### Screening crystals of space group R3m for a prescribed mean nearest-neighbour distance

The aim is to find, among 10 crystals of space group R3m, a crystal whose mean nearest-neighbour distance is 2.78 Å within 0.01 Å. Each candidate is calculated in turn with PBEsol in the unnamed code. The mean atomic mass is available for all candidates and appears in the following table.

| candidate | mean atomic mass (u) |
|---|---|
| AlGa4As5 | 68.0 |
| BaNb3O6 | 51.2 |
| Zn2Cd6Se5S3 | 81.0 |
| HfTaSiC | 99.9 |
| In2SbAs | 106.6 |
| In2SbP | 95.6 |
| Ni3Ag4Rh | 88.8 |
| In7Sb6As | 114.9 |
| ZnGaAsS | 60.5 |
| GeSn3 | 107.2 |

Among crystals of space group R3m, a higher mean atomic mass mostly goes with a larger mean nearest-neighbour distance. This is known from earlier results. We use it to choose the next candidate.

1. Starting with In2SbAs, the result is 2.70 Å.
2. This result is too low, so the next candidate should have a higher mean atomic mass. It is In7Sb6As, with a mean atomic mass of 114.9 u, and gives 2.78 Å.

This crystal is the one that was sought. Its value matches the target of 2.78 Å within the tolerance.